The aim is to find, among 9 crystals that contain cadmium, one with a band gap of 2.6 eV, within 0.1 eV. Candidates are calculated one after the other with PBEsol+D3(BJ) in SIESTA.

From earlier calculations, the volume per atom is known for each candidate. The values are:

| candidate | structure | volume per atom (Å³) |
|---|---|---|
| MgCdS2 | P3m1 | 23.0 |
| RbCdF3 | cubic perovskite | 16.8 |
| CdPbTe2 | P3m1 | 38.5 |
| CdSe | zinc blende | 27.0 |
| KCdF3 | cubic perovskite | 16.6 |
| CaCd2P2 | P-3m1 | 20.9 |
| AlCdAsSe | R3m | 24.7 |
| Cd2HgTe3 | P3m1 | 32.7 |
| NaCdF3 | cubic perovskite | 16.3 |

The search is guided by earlier results for crystals that contain cadmium, in which a larger volume per atom mostly came with a smaller band gap. First, AlCdAsSe is calculated. Result: 1.3 eV. The result falls short of the target. Next comes NaCdF3, whose volume per atom is smaller at 16.3 Å³. Result: 2.6 eV. The target is met by NaCdF3, at 2.6 eV, after two runs.